Our goal was a density of 2.9 g/cm³, within 0.1 g/cm³, for BeBr2 (Ibam). The question was which share of Br replaced by Cl gave this, and we found out by calculation with rev-vdW-DF2 in VASP 6.6.1. We restricted ourselves to 0, 25, 50, 75 and 100 %, because no calculations could be carried out at any other setting.

The first run, at 100 %, gave 2.0 g/cm³. We had started at one end of the range, and the result there was already too low. Because no setting lay further out on that side, the search could only continue in the other direction. The next run used 50 % and returned 2.9 g/cm³. That was close enough, and the search ended here.